Search among crystals that contain phosphorus for a given density

Which of 11 crystals that contain phosphorus has a density of 3.4 g/cm³, within 0.3 g/cm³? Candidates are calculated one after another with PET-OMat-S, run in UPET.

For guidance, the already known mean atomic mass of every candidate is tabulated below.

```
candidate	structure	mean atomic mass (u)
Al2Ga2AsP3	Fmm2	45.16
Ta6AsP5	P-62m	109.62
Al8As7P	Pmm2	48.21
Pr3BePTe4	P-43m	108.12
Ga2B2SbP3	Fmm2	46.97
GdPd2P2	I4/mmm	86.41
GaIn3As2P2	Cm	78.25
Mn3Ru3AsP2	P-6	67.21
Al2GaIn3As3P3	P31m	65.49
HfMnP	P4/nmm	88.13
MnFe2Co3P3	Amm2	48.48
```

Among crystals that contain phosphorus, a higher mean atomic mass has mostly gone with a higher density in earlier results. The choice is guided by this.

First candidate: Mn3Ru3AsP2. Result: 8.2 g/cm³.

Above target, so the next candidate has a lower mean atomic mass: Al2Ga2AsP3 at 45.16 u, giving 3.5 g/cm³.

This crystal matches the target, so the search is stopped. Total: two runs.